Which of 15 crystals that contain silicon has a shear modulus of 70.5 GPa, within 4.0 GPa? We answer this by calculating candidates one by one with GFN1-xTB in tblite.

We begin from the mean nearest-neighbour distance of each candidate, known from earlier calculations and shown in the table below.

\begin{tabular}{lr}
\hline
candidate & mean nearest-neighbour distance (Å) \\
\hline
Si3GeC4 (P-43m) & 1.9457 \\
SiGe11 (P3m1) & 2.4974 \\
Si2Ge4SnPb (Fmm2) & 2.5354 \\
Si3Ge2Sn5 (R3m) & 2.5296 \\
SiC (P-6m2) & 1.7991 \\
Si9Sn2C (P3) & 2.2517 \\
Si4GeSn (Imm2) & 2.4545 \\
Si3Ge7 (R3m) & 2.4761 \\
Si5Sn2Pb (Pm) & 2.4667 \\
Si10GeSn (Cm) & 2.4199 \\
Si3Ge2SnC2 (Cm) & 2.0806 \\
Si7SnC8 (P3m1) & 1.9361 \\
Si3PbC4 (Amm2) & 1.9562 \\
Si5PbC6 (P3m1) & 1.9417 \\
ZrSi4GeN8 (I-4) & 1.7797 \\
\hline
\end{tabular}

Since earlier results for crystals that contain silicon show that a larger mean nearest-neighbour distance mostly goes with a lower shear modulus, this trend serves as a guide in the search.

A first calculation for SiGe11 yields a shear modulus of 33.7 GPa. Being below the target, this points to a smaller mean nearest-neighbour distance, so we try Si9Sn2C at 2.2517 Å. It yields 43.6 GPa. Since the result is too low, we move to Si3Ge2SnC2, whose mean nearest-neighbour distance of 2.0806 Å is smaller. Its result is 55.9 GPa. Joining the two most recent results by a straight line, the target should lie at a mean nearest-neighbour distance of roughly 1.8775 Å. We therefore try Si7SnC8 (1.9361 Å) and obtain 125.9 GPa. This is too high, so we turn to a crystal with a larger mean nearest-neighbour distance: Si3PbC4, with 1.9562 Å. It gives 107.2 GPa. A search of this kind can end without a result, and this one did. The rule that steered the search, together with the values already obtained, places the wanted mean nearest-neighbour distance between 1.9562 Å and 2.0806 Å. None of the remaining candidates lies in that interval, and the closest result, 55.9 GPa, belonged to Si3Ge2SnC2.